### Pressure and the density of ZrB2 (P6/mmm)

The task is to find the pressure that brings the density of ZrB2 (P6/mmm) to 6.322 g/cm³. A deviation of up to 0.010 g/cm³ is accepted. We use PBEsol in Quantum ESPRESSO 7.5. The available settings are 0, 2.5, 5, 7.5 and 10 GPa. No others can be used.

We start at 0 GPa. The result is 6.199 g/cm³.

A value that is too low calls for a change of setting. Since pressure raises the density, the change went toward 5 GPa. This gave 6.320 g/cm³. The result lies within the tolerance. No further runs are needed.